Screening crystals that contain tantalum by density

To find which of 8 crystals that contain tantalum reaches a density of 5.5 g/cm³ within 0.2 g/cm³, calculations with LDA in VASP 6.6.1 are made candidate by candidate. Each candidate's mean atomic mass is known beforehand and appears in the table below.

```
candidate	structure	mean atomic mass (u)
TaVC2	P-6	64
Ba2TaBiO6	I4/m	76
TiTaW2Mo4	P4/mmm	123
Ta2GeC	P3m1	112
Li2TaNbO6	C2/c	38
Ta4Al11Ni	C222	67
TaSiAs	P4/nmm	95
TaNbSi2	Pmmm	83
```

Since earlier results for crystals that contain tantalum show a higher mean atomic mass mostly going with a higher density, the candidates are chosen accordingly.

To begin with, TiTaW2Mo4 is calculated and yields 13.3 g/cm³. Since the result is too high, the next candidate has a lower mean atomic mass. This is Li2TaNbO6, at 38 u, and it gives 5.6 g/cm³. Since this is within the tolerance of the target value, this crystal is the one that was looked for, found after two runs.